### Finding a target maximum zone-centre phonon frequency without LO shift among crystals that contain nitrogen

Candidates are 14 crystals that contain nitrogen. Want maximum zone-centre phonon frequency without LO shift at 935 cm⁻¹, within 20 cm⁻¹. WC in SIESTA, one at a time.

Mean nearest-neighbour distance of the candidates, from earlier calculations:

```
candidate  structure  mean nearest-neighbour distance (Å)
ZrN        NiAs type                               2.2855
Ge3N4         P6_3/m                               1.8508
Sc3TiN4        Pm-3m                               2.2009
ZrN        rock salt                               2.2850
GaBPN           P3m1                               1.7835
ScInN2           R3m                               2.1085
TiN        rock salt                               2.1097
GaInN2           R3m                               2.0079
GaIn2N3         Immm                               2.2210
ZrTiN2        P4/mmm                               2.2071
Li2CN2        I4/mmm                               1.5811
Zr2N2O        I4/mmm                               2.0386
TaNb2VN4        Pmm2                               2.1622
ScN        rock salt                               2.2373
```

We pick using a trend seen before in crystals that contain nitrogen. Those with a larger mean nearest-neighbour distance mostly have a lower maximum zone-centre phonon frequency without LO shift. The trend is not assumed beyond crystals that contain nitrogen. First candidate: GaIn2N3. Maximum zone-centre phonon frequency without LO shift: 533 cm⁻¹. Too low a result points to a smaller mean nearest-neighbour distance, and Zr2N2O, at 2.0386 Å, is calculated next, yielding 763 cm⁻¹. Linear estimate: mean nearest-neighbour distance near 1.9022 Å. Nearest remaining candidate is Ge3N4, at 1.8508 Å. Got 873 cm⁻¹. From the last two results, a straight line points to a mean nearest-neighbour distance of about 1.7449 Å. Ran GaBPN (1.7835 Å): 906 cm⁻¹. This is below the target, so a crystal with a smaller mean nearest-neighbour distance is next: Li2CN2, with 1.5811 Å. It gives 2040 cm⁻¹. Search stopped. The results so far and the search rule say the wanted crystal should have a mean nearest-neighbour distance between 1.5811 Å and 1.7835 Å. No untried candidate falls in that range. Closest result: GaBPN, with 906 cm⁻¹.